The question was at which thickness of a film with (110) faces the surface energy of NbP (I4_1md) would reach 2.149 J/m², within 0.002 J/m². Calculations with PBE in CP2K were used to answer it. Calculations could be performed at 3.5, 5.9, 8.2 and 10.6 Å, and at these settings alone.

The value obtained in the first run, at 3.5 Å, was 2.073 J/m². The opening run sat at the limit of the available settings and fell short of the target. With every remaining setting lying on one side, 8.2 Å followed and gave 2.153 J/m². With the target between the values at 3.5 Å and 8.2 Å, the search continued at 5.9 Å, in between, where it gave 2.148 J/m². It fell within the tolerance, so the search stopped at this point.